A value of the pressure is sought for which BN (P6_3/mmc) has a lattice parameter c of 6.088 Å, within 0.020 Å. The lattice parameter c is calculated with LDA using SIESTA 5.4.2. Only the settings 0, 1.5, 3 and 6 GPa can be used for runs.

At 0 GPa, a value of 6.256 Å is obtained.

Because pressure usually shortens the lattice parameters, a value that is too high indicates on which side the search should continue. Accordingly, 1.5 GPa is tried next, and 6.080 Å is obtained. The target of 6.088 Å is thus reached within the tolerance, and the search ends here.